Finding the biaxial strain in the (010) plane that gives Zn7HgTe8 (Pm) a wanted density

Using Stillinger-Weber in LAMMPS, the density of Zn7HgTe8 (Pm) is calculated at several values of the biaxial strain in the (010) plane until it comes to 5.840 g/cm³, within 0.010 g/cm³. Possible runs are restricted to the settings -1.5, 0, +1.5 and +3 %.

Run 1 is at 0 %. It gives 6.009 g/cm³. The value so far is too high. Since stretching a crystal usually lowers its density, the next setting should lie on the side that corrects this, so the next run uses +1.5 %. It gives 5.922 g/cm³. A straight line through the last two runs reaches the target at about +2.9 %. The nearest available setting is +3 %, which gives 5.843 g/cm³. With this, the target 5.840 g/cm³ is met within the tolerance. The search is complete.